The task is to determine the pressure that brings the density of RbLaO2 (R-3m) to 5.768 g/cm³ ± 0.030 g/cm³, by calculations with PBEsol in VASP. Results can be obtained at 0, 2.5, 5 and 7.5 GPa, but not at intermediate settings.

The first run, at 0 GPa, gives 5.518 g/cm³. The current result is too low, and pressure raises the density. This points to 2.5 GPa as the next setting. The run there gives 5.704 g/cm³. The last step went the right way but not far enough. The next run, at 7.5 GPa, gives 6.021 g/cm³. Between 2.5 GPa and 7.5 GPa the value crosses the target. A run at 5 GPa, within that interval, gives 5.870 g/cm³. The target of 5.768 g/cm³ falls between the results of the neighbouring settings 2.5 GPa and 5 GPa. Both results lie outside the tolerance, so no setting is found. Of the two, 2.5 GPa comes closest, with 5.704 g/cm³. Interpolating linearly gives about 3.5 GPa.